The task is to find, among 11 crystals that contain carbon, a crystal with a formation energy of −0.5838 eV/atom, within 0.0600 eV/atom. Each candidate is calculated in turn with PET-OMAD-S in UPET 0.3.1.

From earlier calculations we already know the mean nearest-neighbour distance of each candidate:

```
candidate	structure	mean nearest-neighbour distance (Å)
Si7Ge3C4	Cm	2.005
Ca3MgC8	Immm	1.638
Sc2H2C	I-4m2	2.022
TiTa2NbC4	R3m	2.194
NbGaC2	P3m1	2.017
Zr3Al3C5	P6_3/mmc	2.136
Ta2CN	C2/m	2.184
Si3GeSnC3	Pmm2	2.017
Ti3C2N	Immm	2.125
TaNb2VC2	Cm	2.108
Zr2Nb3CN4	Immm	2.197
```

In earlier results for crystals that contain carbon, mean nearest-neighbour distance and formation energy mostly move in opposite directions: a larger mean nearest-neighbour distance tends to mean a lower formation energy.

For Si3GeSnC3, the first candidate, we obtain 0.1457 eV/atom. We need to come down, so we try a larger mean nearest-neighbour distance: Zr2Nb3CN4 at 2.197 Å, which gives −1.3405 eV/atom. The last two results, joined by a straight line, call for a mean nearest-neighbour distance of about 2.105 Å. We take TaNb2VC2, the nearest remaining match at 2.108 Å, and get −0.5386 eV/atom. That meets the target of −0.5838 eV/atom, and this crystal is the one we were after.